# Searching crystals of three elements for a given formation energy

The aim is to find, among 12 crystals of three elements, a crystal whose formation energy is −0.52 eV/atom to within 0.10 eV/atom. Candidates were calculated one after another using PBE+U in VASP.

The known mean atomic masses of the candidates are as follows.

<table>
<tr><th>candidate</th><th>mean atomic mass (u)</th></tr>
<tr><td>V2BeO4 (P2_1/c)</td><td>24.98</td></tr>
<tr><td>MnHgF3 (Cmcm)</td><td>62.50</td></tr>
<tr><td>MnCr2O5 (Cmcm)</td><td>29.87</td></tr>
<tr><td>In2CoF8 (P2_1/c)</td><td>40.05</td></tr>
<tr><td>EuPt2B (P6_222)</td><td>138.23</td></tr>
<tr><td>Gd2Si2Sn (P4/mbm)</td><td>97.88</td></tr>
<tr><td>V7ZnO12 (P-1)</td><td>30.70</td></tr>
<tr><td>Gd2In9Ru5 (I4/mmm)</td><td>115.83</td></tr>
<tr><td>V2Cu3O8 (P-1)</td><td>32.35</td></tr>
<tr><td>Sr2Mn7F18 (P-1)</td><td>33.40</td></tr>
<tr><td>Pr2GdNi9 (R-3m)</td><td>80.61</td></tr>
<tr><td>In2Fe4O9 (Pbam)</td><td>39.80</td></tr>
</table>

Within crystals of three elements, the mean atomic mass and the formation energy have mostly risen together in earlier results, those with a higher mean atomic mass having a higher formation energy. The next candidate is chosen accordingly. The first candidate is V2BeO4, whose formation energy comes out as −2.70 eV/atom. As the result falls short of the target, the search moves to a higher mean atomic mass. The next candidate, Gd2Si2Sn (97.88 u), yields −0.64 eV/atom. To raise the result, a candidate with a higher mean atomic mass is needed. Gd2In9Ru5, at 115.83 u, gives −0.10 eV/atom. With three runs completed, the search is closed without a result. The wanted crystal is expected to have a mean atomic mass somewhere between 97.88 u and 115.83 u, according to the results and the rule followed throughout, and no untried candidate meets this condition. The closest value was −0.64 eV/atom, found for Gd2Si2Sn.